Using PBE in the unnamed plane-wave code, we calculate the formation energy of candidates from a set of 14 crystals that contain nickel, one at a time, until one lies within 0.0200 eV/atom of -0.5377 eV/atom. We already know the mean atomic mass of all candidates. Here it is:

| candidate | structure | mean atomic mass (u) |
|---|---|---|
| Al5Ni4Cu | C2/m | 43.3 |
| Ni3Pt5Si6Ge2 | Pm | 91.6 |
| Mn3Ga2InNi6 | P-3m1 | 64.3 |
| NiRu11 | Pmm2 | 97.5 |
| Mn2Fe2Ni5Pt | P4mm | 71.0 |
| V3Co2NiSi3 | P3m1 | 46.0 |
| CoNiAsP | P3m1 | 55.9 |
| Ni7Sn4 | P-6m2 | 80.5 |
| NiCuAg4Ge2 | Pmm2 | 87.4 |
| ZnCdNi2O4 | Cm | 44.9 |
| FeCo6Ni5 | P3m1 | 58.6 |
| Ni3Pt | Fm-3m | 92.8 |
| Ni4Si3Sn | R3 | 54.7 |
| Co3NiPt4 | Im-3m | 127.0 |

The choice is guided by what earlier results show for crystals that contain nickel: where the mean atomic mass is higher, the formation energy is mostly higher as well.

We start with Mn2Fe2Ni5Pt, which gives -0.0267 eV/atom. Too high. We pick Al5Ni4Cu, whose mean atomic mass is lower at 43.3 u, and obtain -0.5339 eV/atom. With this result, the crystal we were after has been found.